# Target minimum direct gap within crystals of space group P-3m1: candidate search

The minimum direct gap is calculated with rev-vdW-DF2 in VASP for one candidate at a time, until one of 14 crystals of space group P-3m1 gives 0.406 eV within 0.080 eV. Values of volume per atom already calculated for the candidates are collected in the following table.

| candidate | volume per atom (Å³) |
|---|---|
| In2Ge2S5 | 21.44 |
| ZrHfSe4 | 24.99 |
| TiAs2O6F2 | 14.15 |
| TiN2O6F2 | 10.93 |
| WMoTeSe3 | 21.72 |
| TiP2O6F2 | 12.84 |
| ZrSnSe4 | 25.78 |
| Sc2Ge2Se5 | 23.48 |
| ZnHgSe2 | 26.16 |
| Ga2SeS | 23.38 |
| ZrSn3Se4S4 | 24.52 |
| CdZnS2 | 22.30 |
| SiP | 20.47 |
| TiSb2O6F2 | 14.16 |

Earlier results for crystals of space group P-3m1 show that those with a larger volume per atom mostly have a smaller minimum direct gap. This is used to guide the choice of candidates. A minimum direct gap of 1.032 eV is obtained for ZrHfSe4, the first candidate. The result is too high. ZnHgSe2, whose volume per atom is larger at 26.16 Å³, follows and gives 0.251 eV. The linear estimate based on the last two results is a volume per atom of 25.93 Å³. ZrSnSe4, with 25.78 Å³, is the closest candidate left, and 0.771 eV is obtained. The search is recorded as unsuccessful after three runs. The volume per atom of the wanted crystal should lie between 25.78 Å³ and 26.16 Å³, as inferred from the results and the rule that guided the search. Among the untried candidates, none has a volume per atom in that range. Of the computed crystals, ZnHgSe2 came closest, at 0.251 eV.